Which share of Se replaced by S gives Ga2TeSe (single layer) a formation energy of −0.391 eV/atom? A deviation of up to 0.004 eV/atom is accepted. The formation energy is calculated with LDA in SIESTA. Calculations can be done for 0, 33.3, 66.7 and 100 % and for no other setting.

We start at 100 % and get −0.447 eV/atom.

The result is too low, and the first run sat at the edge of the range. So only one direction is left. Running 33.3 % gives −0.403 eV/atom.

A straight line through the last two results points to 15 %. The nearest setting we can use is 0 %. It gives −0.381 eV/atom.

0 % and 33.3 % are neighbours, and the target of −0.391 eV/atom falls between their results. Neither is close enough. The better of the two is 0 %, at −0.381 eV/atom. Between them, a straight line crosses −0.391 eV/atom at about 15 %.